**Search over the shear strain between [0001] and [1-100] for a target mean nearest-neighbour distance of Al6GaAs7 (R3m)**

Calculations with PBE in VASP 6.6.1 are used to find the shear strain between [0001] and [1-100] at which Al6GaAs7 (R3m) has a mean nearest-neighbour distance of 2.4788 Å, to within 0.0005 Å. Calculations are available for 0, +1.12, +2.25 and +3.38 % only.

At +2.25 %, the first run yields 2.4757 Å.

The value is too low. Since one run does not show which way to go, a second run is made at +1.12 %, giving 2.4791 Å. The target of 2.4788 Å is met within the tolerance, and the search is stopped.